The question is at which share of Se replaced by S the volume per atom of Sb4Te3Se3 (C2/m) reaches 28.872 Å³, within 0.060 Å³. It is answered by calculations with PBEsol in VASP. At settings other than 0, 33.3, 66.7 and 100 %, no runs could be done.

The first run, at 33.3 %, gives 28.312 Å³. This value is too low. Since a single run does not indicate in which direction to proceed, a second run is made at 100 %. It gives 27.771 Å³.

The last step went in the wrong direction. The next run is therefore at 0 %, on the other side, and gives 28.893 Å³. The deviation from the target is now within the tolerance, and the search is concluded.